Which of 8 films with (110) faces has an ionisation energy of 7.7 eV, within 0.1 eV? We calculate the ionisation energy for one candidate at a time, with RPBE+D3 in GPAW 26.7.0. The structures themselves were not relaxed here. That was done before, with PBEsol.

The band gap of every candidate is already known from earlier calculations. Here they are.

```
candidate     crystal structure                    film  band gap (eV)
InP(110)                      –   8 Å, P at the surface          1.397
AlSb(110)           zinc blende                  17.4 Å          0.678
BaTe(110)             rock salt                  19.7 Å          1.347
SiO2(110)                 I-42d                   7.1 Å          4.202
In2SbP(110)                   –  8 Å, Sb at the surface          0.574
MgO(110)              rock salt                  13.4 Å          2.171
InAs(110)           zinc blende                   4.3 Å          1.606
Rb3I2Br(110)             P4/mmm                   9.1 Å          3.388
```

For films with (110) faces, earlier results point one way. When the band gap is larger, the ionisation energy is mostly higher too. That helps decide which candidate to try.

1. The first candidate is AlSb(110). Its ionisation energy comes out at 4.8 eV.
2. That falls short. Next is SiO2(110), whose band gap is larger at 4.202 eV. The calculation yields 7.7 eV.

This crystal is the one that was sought, and the search stops.